Finding the right biaxial strain in the (11-20) plane for a chosen density in CdPbSeS (R3m)

At which biaxial strain in the (11-20) plane does the density of CdPbSeS (R3m) reach 7.44 g/cm³, within 0.02 g/cm³? Calculations with PBEsol in VASP can answer this. Runs were possible at a fixed set of settings only. These were 0, +1, +2 and +3 %.

A first calculation at +3 % gives 7.26 g/cm³.

The current value is too low. Here the physics helps, since stretching a crystal usually lowers its density. The next setting is therefore +1 %. It gives 7.41 g/cm³.

That step went the right way but not far enough. So we go on to 0 %. It gives 7.49 g/cm³.

No setting hits the target. 0 % and +1 % sit next to each other, and their results bracket 7.44 g/cm³. Both miss by more than the tolerance allows. +1 % comes closest, at 7.41 g/cm³. Drawing a straight line between them puts the target near +0.6 %.

Below is a list of every run, from first to last.

```
strain (%)	density (g/cm³)
3	7.26
1	7.41
0	7.49
```